**Mg3Zn3Cd2O8 (Cm): finding the pressure that gives the wanted mean nearest-neighbour distance**

The task: find the pressure at which Mg3Zn3Cd2O8 (Cm) has a mean nearest-neighbour distance of 2.002 Å, within 0.003 Å. We use PET-OMat-S in UPET for each run. The calculations can be done at 0, 3, 6 and 12 GPa. No other settings are available.

Our first setting is 0 GPa. It gives 2.018 Å. With the value too high, we look to what we know: pressure usually brings the atoms closer together. This points to 3 GPa, which gives 2.002 Å. The search ends here, after two runs, since this result meets the target within the tolerance.